**Selection from crystals that contain lithium by effective electron mass**

The search covers 13 crystals that contain lithium, with a target effective electron mass of 0.081 mₑ and a tolerance of 0.020 mₑ. The effective electron mass of one candidate at a time is calculated with PBE+D3 in SIESTA 5.4.2. For each candidate, the minimum direct gap from previous calculations is given in the table below.

```
candidate      structure  minimum direct gap (eV)
LiZnP       half-Heusler                      1.8
LiBiO3               R-3                      1.0
LiCdP       half-Heusler                      0.8
LiNO3                R3m                      2.2
LiMgP       half-Heusler                      2.5
Cs2LiBiBr6         Fm-3m                      3.1
CsLiZnF4          P4/mmm                      5.0
LiAuO             I4/mmm                      1.5
Li3P            P6_3/mmc                      2.2
LiAuIBr             P3m1                      0.9
Li2Ag2TeSe          P4mm                      0.4
LiInTe2            I-42d                      1.5
Li4AsH            I4_1/a                      1.3
```

Among crystals that contain lithium, those with a larger minimum direct gap have mostly had a larger effective electron mass in earlier results, and the search uses this as a guide.

The calculation for CsLiZnF4, chosen first, gives an effective electron mass of 0.534 mₑ.

The result is too high. The next candidate, LiMgP, has a smaller minimum direct gap (2.5 eV) and gives 0.317 mₑ.

Since the value exceeds the target, a crystal with a smaller minimum direct gap is chosen next. This is LiZnP, at 1.8 eV, which gives 0.281 mₑ.

This is above the target, so the next candidate has a smaller minimum direct gap: Li4AsH, with a minimum direct gap of 1.3 eV. It gives 0.300 mₑ.

With Li4AsH, the result moved away from the target instead of toward it. The minimum direct gap evidently does not account for everything, and the search continues. Since the value exceeds the target, a crystal with a smaller minimum direct gap is chosen next. This is LiCdP, at 0.8 eV, which gives 0.080 mₑ.

The search ends here, since this crystal meets the target within the tolerance.